Identifying, among crystals that contain sulfur, a crystal with a specified maximum zone-centre phonon frequency without LO shift

Among 9 crystals that contain sulfur, a crystal is sought with a maximum zone-centre phonon frequency without LO shift of 278 cm⁻¹, within a tolerance of 20 cm⁻¹. The maximum zone-centre phonon frequency without LO shift of each candidate is calculated in turn with PBEsol, using VASP. Previous calculations supply the following values of the mean nearest-neighbour distance for the candidates.

| candidate | mean nearest-neighbour distance (Å) |
|---|---|
| Pb4SeS3 (Pm) | 2.94 |
| Pb4TeSe2S (C2/m) | 3.03 |
| AuCSN (P6_3mc) | 1.51 |
| Na3BS3 (C2/c) | 2.24 |
| AlCd2AgS4 (I-42m) | 2.36 |
| Ni2SeS (R-3m) | 2.34 |
| Hg2TeS (I-42d) | 2.63 |
| MgPbS2 (Pmmn) | 2.66 |
| InAsS4 (I-4) | 2.24 |

In earlier results for crystals that contain sulfur, the mean nearest-neighbour distance and the maximum zone-centre phonon frequency without LO shift mostly move in opposite directions, those with a larger mean nearest-neighbour distance having a lower maximum zone-centre phonon frequency without LO shift. This serves as a guide to the choice.

The first calculation, for AlCd2AgS4, gives a maximum zone-centre phonon frequency without LO shift of 423 cm⁻¹.

This result is too high, so a crystal with a larger mean nearest-neighbour distance is taken next: MgPbS2, with a mean nearest-neighbour distance of 2.66 Å. It gives 272 cm⁻¹.

Accordingly, this is the crystal that was looked for, and no further candidates need be examined.